Problem: find a crystal among 8 crystals that contain lutetium with an elastic constant C11 of 166.4 GPa, within 4.0 GPa. Method: calculate the elastic constant C11 with rev-vdW-DF2 in CP2K 2026.2, candidate by candidate. The table below lists the mean nearest-neighbour distance of every candidate, taken from earlier calculations.

| candidate | structure | mean nearest-neighbour distance (Å) |
|---|---|---|
| LuGa3 | Cu3Au type | 2.9601 |
| LuMg3 | Cu3Au type | 3.2535 |
| LuAl2 | cubic Laves | 2.8792 |
| LuPd3 | Cu3Au type | 2.8665 |
| LuH2 | fluorite | 2.1542 |
| LuZn | CsCl type | 2.9985 |
| LuAl3 | Cu3Au type | 2.9503 |
| LuIn3 | Cu3Au type | 3.2382 |

For crystals that contain lutetium, earlier results show that mean nearest-neighbour distance and elastic constant C11 mostly move in opposite directions: a larger mean nearest-neighbour distance usually means a lower elastic constant C11. The choice follows from this.

Our first choice is LuIn3, and its elastic constant C11 is 84.8 GPa.

Since the value is too low, we choose LuPd3, whose mean nearest-neighbour distance is smaller, at 2.8665 Å. Its result is 212.8 GPa.

A straight line through the last two results puts the target at a mean nearest-neighbour distance of about 3.0012 Å. Among the remaining candidates, LuZn comes nearest, with 2.9985 Å, and gives 99.1 GPa.

From a straight line through the two latest results, we expect the target near a mean nearest-neighbour distance of 2.9204 Å. The nearest remaining candidate is LuAl3, with 2.9503 Å, which gives 165.8 GPa.

This crystal meets the target of 166.4 GPa within the tolerance, so it is the one we wanted.